To find which of 10 crystals of space group P-43m that contain oxygen has a maximum zone-centre phonon frequency without LO shift of 398.36 cm⁻¹ within 9.00 cm⁻¹, candidates are calculated one at a time with MACE-MPA-0 in MACE. Already available for all candidates is the mean atomic mass, listed here:

| candidate | mean atomic mass (u) |
|---|---|
| TiNb3O8 | 37.9 |
| MgSc4P4O | 34.4 |
| Cu4SeO | 58.2 |
| Y4MgP4O | 52.0 |
| MgCu3O4 | 34.9 |
| MgIn4P4O | 62.3 |
| Au4SO | 139.3 |
| Zr3GeO8 | 39.5 |
| La4MgP4O | 72.0 |
| Zn3CdO4 | 46.6 |

Earlier results for crystals of space group P-43m that contain oxygen show that those with a higher mean atomic mass mostly have a lower maximum zone-centre phonon frequency without LO shift. This guides the choice of the next candidate.

1. The first candidate is MgCu3O4, with a maximum zone-centre phonon frequency without LO shift of 454.70 cm⁻¹.
2. To bring the value down, a crystal with a higher mean atomic mass is chosen: Y4MgP4O, at 52.0 u. It gives 484.10 cm⁻¹.
3. Contrary to the rule of thumb, Y4MgP4O took the value further from the target. The mean atomic mass is evidently not the only factor, and the search goes on. Since the value is too high, the search turns to a higher mean atomic mass, choosing La4MgP4O (72.0 u). It gives 396.13 cm⁻¹.

This crystal is the one that was looked for, so the search ends after three runs.